For MnCoNiPd (Pmm2), the biaxial strain in the (001) plane is varied until the volume per atom equals 12.670 Å³ within 0.020 Å³. Each run uses PBE in Quantum ESPRESSO. Runs are possible only at the following settings: -3, -2, -1 and 0 %.

A first calculation at 0 % gives 12.828 Å³. The current value is too high. Since stretching a crystal usually gives it more volume, the next run moves to −2 %, which gives 12.535 Å³. Fitting a straight line to the last two results puts the target near −1.1 %. The run is made at −1 %, the nearest available setting, and gives 12.672 Å³. The result matches 12.670 Å³ within the tolerance. The search ends here.